### Finding a target mean nearest-neighbour distance among crystals of space group R3c

Question: which of 12 crystals of space group R3c reaches a mean nearest-neighbour distance of 2.2236 Å, within 0.0200 Å? Candidates are taken one by one and calculated with PET-OMAD-S in UPET. Each candidate's mean atomic mass is known beforehand:

| candidate | mean atomic mass (u) |
|---|---|
| ScAlO3 | 23.99 |
| LiTaO3 | 47.18 |
| NaNbO3 | 32.78 |
| AlGaO3 | 28.94 |
| SiPbS3 | 66.29 |
| Ag3SbS3 | 77.36 |
| AlBiO3 | 56.79 |
| GaBiS3 | 74.98 |
| AlGaSe3 | 66.72 |
| Na3SbS3 | 40.99 |
| AlGaS3 | 38.58 |
| ScInO3 | 41.55 |

Earlier results for crystals of space group R3c show that those with a higher mean atomic mass mostly have a larger mean nearest-neighbour distance. This guides the choice of the next candidate.

For GaBiS3, the first candidate, the result is 2.4474 Å. That is above the target, so the next candidate has a lower mean atomic mass: AlBiO3, at 56.79 u. It gives 1.9728 Å. From the last two results, a straight line meets the target at a mean atomic mass of roughly 66.40 u. Among those left, SiPbS3 is nearest with 66.29 u, and its result is 2.2184 Å. That matches the target 2.2236 Å within the tolerance, and the search ends after three runs.